This search concerns TaVN2 (P-6). We want the share of Ta replaced by Nb at which its elastic constant C44 is 163.90 GPa, within 0.80 GPa. All runs use PET-OMat-S in UPET. You can run the calculation at 0, 33.3, 66.7 and 100 %, but at no other setting.

The first run is at 100 %. It gives 161.93 GPa.

The result of the first run, at an end setting, is too low. This leaves settings on one side only. So 66.7 % is the next choice. It gives 166.16 GPa.

No setting meets the tolerance. The neighbouring settings 66.7 % and 100 % give results on either side of 163.90 GPa. The better of the two is 100 %, at 161.93 GPa. Linear interpolation puts the target near 84 %.